We seek the pressure at which Y2SeO2 (I4/mmm) has a band gap of 2.168 eV, within 0.007 eV. The calculations use WC in GPAW 26.7.0. The structures used here come from a relaxation with PBEsol. The search is limited to the settings 0, 1.5, 3 and 6 GPa.

At 0 GPa, the first run yields 2.134 eV. An extreme setting was tried first. The value there is too low. Only one direction is left open. Setting 1.5 GPa is run next. It yields 2.170 eV. This is close enough. The search is complete after two runs.